This example searches 11 crystals that contain rhodium for a density of states near the Fermi level of 0.421 states/eV per atom, within 0.040 states/eV per atom. Using Quantum ESPRESSO with WC, we calculate the candidates one by one. The crystal structures were relaxed beforehand with PBEsol, a different method from the one used for these values. Each candidate's mean atomic mass is known in advance. The values are as follows.

| candidate | structure | mean atomic mass (u) |
|---|---|---|
| Ti2NiRh | P4/mmm | 64.3 |
| RhRu | R-3m | 102.0 |
| CuRh | Pmmn | 83.2 |
| Al2NiRh | P4/mmm | 53.9 |
| Sc3RhC4 | Immm | 35.7 |
| CoPtRhRu | P4mm | 114.5 |
| Al3Rh | Cu3Au type | 46.0 |
| AlCuPtRh | F-43m | 97.1 |
| Sr2RhO4 | I4/mmm | 48.9 |
| NiAg2Rh | P4/mmm | 94.3 |
| Co3Rh2 | Fmmm | 76.5 |

The choice is guided by earlier results for crystals that contain rhodium. In these, a higher mean atomic mass mostly comes with a higher density of states near the Fermi level.

The search starts with RhRu, which gives 1.066 states/eV per atom.

This is above the target. A lower mean atomic mass should help. Ti2NiRh has a mean atomic mass of 64.3 u, and its result is 1.129 states/eV per atom.

The result for Ti2NiRh moved away from the target, against the rule of thumb. So the mean atomic mass is not all that counts. The search continues. To bring the value down, Sc3RhC4 (mean atomic mass 35.7 u, so lower) is tried: 0.346 states/eV per atom.

A straight line through the last two results puts the target at a mean atomic mass of about 38.4 u. Of the remaining candidates, Al3Rh comes nearest, with 46.0 u, and gives 0.313 states/eV per atom.

With Al3Rh, the value moved away from the target rather than towards it. The mean atomic mass alone does not decide the outcome, so the search goes on. As the value falls short of the target, a crystal with a higher mean atomic mass is chosen next. This is Al2NiRh, at 53.9 u, and the result is 0.415 states/eV per atom.

Since the result lies within the tolerance of the target, this is the crystal we were searching for.